Using WC in SIESTA, we look for the biaxial strain in the (001) plane at which the volume per atom of BaS2 (C2/c) equals 29.07 Å³ to within 0.04 Å³. The choice is limited to 0, +1, +2 and +3 %. Runs at other settings are not possible.

Our starting point is 0 %, which gives 28.52 Å³. The result so far is too low, and stretching a crystal usually gives it more volume. On that basis the search continues with +1 %, which returns 28.80 Å³. From the last two runs, a linear estimate gives about +2.0 %. At +2 %, the nearest available setting, the result is 29.07 Å³. The search stops at +2 %, where the result of 29.07 Å³ meets the target. It took three runs in all.